# Searching crystals of space group Pmc2_1 that contain silicon for a target density of states near the Fermi level

We have 11 crystals of space group Pmc2_1 that contain silicon and want one whose density of states near the Fermi level is 0.14 states/eV per atom, give or take 0.01 states/eV per atom. The density of states near the Fermi level is calculated with PBEsol in the unnamed code, one candidate at a time. The mean atomic mass is already known for every candidate and is listed below.

```
candidate  mean atomic mass (u)
ZrPdSi2                      63
CoPtSi2                      78
TiPdSi2                      53
PtIrSi2                     111
Hf2SiC                       99
NiPdSi2                      55
Ti2SiC                       34
HfPdSi2                      85
Nb2SiC                       56
ZrTiSi2                      49
NiPtSi2                      77
```

For crystals of space group Pmc2_1 that contain silicon, past results suggest that a lower density of states near the Fermi level usually comes with a higher mean atomic mass. We pick candidates with that in mind.

The search opens with Ti2SiC. Its density of states near the Fermi level is 0.26 states/eV per atom. That is too high, so we moved to a crystal with a higher mean atomic mass: ZrPdSi2, at 63 u. It gives 0.37 states/eV per atom. The result for ZrPdSi2 moved away from the target, against the rule of thumb, so the mean atomic mass is not all that matters. We carry on with the search. To bring the value down to the target, we chose a crystal with a higher mean atomic mass, namely PtIrSi2 at 111 u. The result is 0.14 states/eV per atom. This crystal meets the target of 0.14 states/eV per atom, which completes the search.